We need the biaxial strain in the (0001) plane that brings the elastic constant C33 of ZnGeN2 (R-3m) to 445 GPa, within 2 GPa. Runs are made with PBEsol in Quantum ESPRESSO. We can run at -1, -0.5, 0, +0.5 and +1 % and at no other setting.

At 0 %, the first calculation gives 422 GPa. Below target. We try +1 % to learn which way to move. It gives 402 GPa.

By a straight line through the last two results, the target lies at about -1.15 %. Closest setting: -1 %. It gives 444 GPa. That meets the target of 445 GPa within the tolerance. No further runs are needed.